# Finding the biaxial strain in the (001) plane that gives ZnSe (zinc blende) a target in-plane stress

Calculations with RPBE+D3 in GPAW 26.7.0 are used to find out at which biaxial strain in the (001) plane the in-plane stress of ZnSe (zinc blende) equals 1.172 GPa, to within 0.100 GPa. No run can be made at settings other than -2, -1, +1 and +2 %.

The first run, at -2 %, gives -1.460 GPa. The current result is too low. Since more stretching needs more tensile stress, the next setting is chosen on the side that corrects this, which is -1 %. It gives -0.702 GPa.

The change was in the right direction but too small. Moving further, to +1 %, gives 0.647 GPa. From the last two runs, a linear estimate puts the target at about +1.8 %. The run is made at +2 %, the nearest available setting, and gives 1.239 GPa. The search is complete after four runs, because this value is within the tolerance.